**Selecting a crystal from crystals that contain copper by its mean nearest-neighbour distance**

Among 11 crystals that contain copper, a crystal with a mean nearest-neighbour distance of 2.628 Å is sought, with a tolerance of 0.030 Å. Each candidate is calculated in turn, using CHGNet 0.3.0+D3(BJ) in the chgnet package.

The candidates and their known mean atomic masses are listed below.

| candidate | mean atomic mass (u) |
|---|---|
| CdCu2SnTe4 (I-42m) | 108.6 |
| CuCl (wurtzite) | 49.5 |
| AlCuS2 (R3m) | 38.7 |
| CuInS2 (I-42d) | 60.6 |
| CdCu2SnS4 (I-42m) | 60.8 |
| CuI (wurtzite) | 95.2 |
| AlCuS2 (Pmn2_1) | 38.7 |
| InCuW2O8 (P2) | 56.2 |
| CuWO4 (P-1) | 51.9 |
| AlCuS2 (I-42d) | 38.7 |
| CuH4C5SN3 (P2_1) | 14.4 |

Among crystals that contain copper, a higher mean atomic mass mostly goes with a larger mean nearest-neighbour distance, as earlier results show. The search uses this to choose the next candidate.

1. The first candidate is InCuW2O8. Its mean nearest-neighbour distance comes out as 1.923 Å.
2. A result that is too low calls for a higher mean atomic mass. The candidate CdCu2SnTe4 has 108.6 u. It yields 2.622 Å.

This value is within the tolerance. The search thus ends after two runs with this crystal.